## Locating the pressure at which ScNbFe4 (P-6m2) reaches a set maximum atomic spin moment

For ScNbFe4 (P-6m2), which pressure brings the maximum atomic spin moment to 1.74 μB, within 0.01 μB? Each trial is a revPBE calculation in GPAW. The geometries come from an earlier relaxation with PBE, not from the method used for the values. The available settings are 0, 2.5, 5 and 7.5 GPa. There are no runs at any other setting.

First run, at 7.5 GPa: 1.68 μB. We started at one end of the settings and landed too low. So the search continues on the only side left, with 2.5 GPa, giving 1.79 μB. Draw a straight line through the last two points: it hits the target near 4.8 GPa. We take 5 GPa, the closest setting, and get 1.74 μB. That is close enough to 1.74 μB, within the tolerance, so the search ends after three runs.